The search covers 12 crystals of space group Pm that contain oxygen. For each candidate, VASP 6.6.1 calculates the band gap with rev-vdW-DF2. The target is 2.053 eV, with a tolerance of 0.080 eV. Earlier calculations give the mean nearest-neighbour distance for every candidate. They are listed below.

| candidate | mean nearest-neighbour distance (Å) |
|---|---|
| Mg2ZnGe3O6 | 1.940 |
| TaMoO4 | 2.053 |
| Li2C2SN2O | 1.451 |
| Mo3TeO12 | 1.803 |
| WMoO6 | 1.788 |
| SiAs2TeO8 | 1.745 |
| Ge3SnO4 | 1.960 |
| Mg2ZnSn3O6 | 2.046 |
| CdSn5O6 | 2.186 |
| CuSnO2 | 2.042 |
| WMoCl4O4 | 1.979 |
| WSiAs2O8 | 1.740 |

Earlier results for crystals of space group Pm that contain oxygen show that those with a larger mean nearest-neighbour distance mostly have a smaller band gap. This guides the choice of candidates.

The search begins with CuSnO2, which gives a band gap of 0.000 eV. The value is too low. WSiAs2O8 is calculated next, because its mean nearest-neighbour distance of 1.740 Å is smaller. The result is 2.092 eV. The sought crystal has been found. No further candidates are checked.